Target: a mean nearest-neighbour distance of 2.58 Å ± 0.01 Å, among 11 crystals that contain cadmium. Each mean nearest-neighbour distance is calculated individually with PET-OMAD-S+D3(BJ) in UPET. The mean atomic mass is available for each candidate beforehand:

<table>
<tr><th>candidate</th><th>mean atomic mass (u)</th></tr>
<tr><td>Zn4CdTe2Se3 (R3m)</td><td>87</td></tr>
<tr><td>Cd6SeS5 (P-4m2)</td><td>76</td></tr>
<tr><td>MgCd5Se6 (P3m1)</td><td>88</td></tr>
<tr><td>CdSnTe2 (P-4m2)</td><td>122</td></tr>
<tr><td>CdAu2SiTe4 (I-42m)</td><td>131</td></tr>
<tr><td>Mg2Cd3Hg3S8 (P222)</td><td>78</td></tr>
<tr><td>ZnCd2Se3 (Imm2)</td><td>88</td></tr>
<tr><td>Zn4CdS5 (R3m)</td><td>53</td></tr>
<tr><td>ZnCdHgS3 (Imm2)</td><td>79</td></tr>
<tr><td>ZnCdTe2 (P-4m2)</td><td>108</td></tr>
<tr><td>MgCdCl4 (C2/m)</td><td>46</td></tr>
</table>

The choice of candidate follows a trend seen in earlier results for crystals that contain cadmium: a higher mean atomic mass mostly comes with a larger mean nearest-neighbour distance. Starting with Zn4CdTe2Se3, we obtain a mean nearest-neighbour distance of 2.48 Å. Too low. The next candidate, ZnCdTe2, has a higher mean atomic mass of 108 u and gives 2.65 Å. Since the value is too high, we choose MgCd5Se6, whose mean atomic mass is lower at 88 u. The result is 2.59 Å. It is the crystal that was looked for, found after three runs.